### Finding the right pressure for a target maximum zone-centre phonon frequency without LO shift of Mg2Sn (antifluorite)

For Mg2Sn (antifluorite), which pressure brings the maximum zone-centre phonon frequency without LO shift to 216 cm⁻¹, give or take 1 cm⁻¹? We find out by running PET-OMAD-S in UPET. Calculations can be done at 0, 0.5, 1 and 1.5 GPa and at no other settings.

The first run, at 0 GPa, gives 211 cm⁻¹. We started at the edge of the range and landed too low. From here the search can only go one way, so we try 1 GPa. This gives 216 cm⁻¹. This is within the tolerance, and no further runs are needed.